Among 8 crystals that contain magnesium, I looked for an effective electron mass of 0.196 mₑ to within 0.004 mₑ, calculating one candidate at a time with PW91 in GPAW. Before these calculations, I had relaxed the crystal structures with r2SCAN.

Earlier calculations already give the minimum direct gap of each candidate, and I have collected them in the table below.

```
candidate   structure  minimum direct gap (eV)
CaMg2CdO4          Cm                    2.010
MgZnCd4S6        P3m1                    1.366
CaMg2CdS4          Cm                    2.571
MgZnSi2As4        I-4                    1.130
CaMg2CdSe4         Cm                    1.972
CaMg2CdTe4         Cm                    1.779
MgGeN2         Pna2_1                    2.879
Mg4TeSeS2          Cm                    2.015
```

Earlier results offer a useful hint for crystals that contain magnesium. Those with a larger minimum direct gap mostly also have a larger effective electron mass, so I chose with that in mind.

The search opens with CaMg2CdO4, whose effective electron mass turns out to be 0.329 mₑ. The value is too high, so the next candidate has a smaller minimum direct gap: MgZnCd4S6, at 1.366 eV, giving 0.160 mₑ. The result is below the target, so I picked CaMg2CdTe4, whose minimum direct gap is larger at 1.779 eV. It gives 0.184 mₑ. By a straight line through the last two points, the target should lie at a minimum direct gap near 1.986 eV. I chose CaMg2CdSe4 (1.972 eV) and got 0.194 mₑ. This crystal fits the target of 0.196 mₑ, and I stopped there after four runs.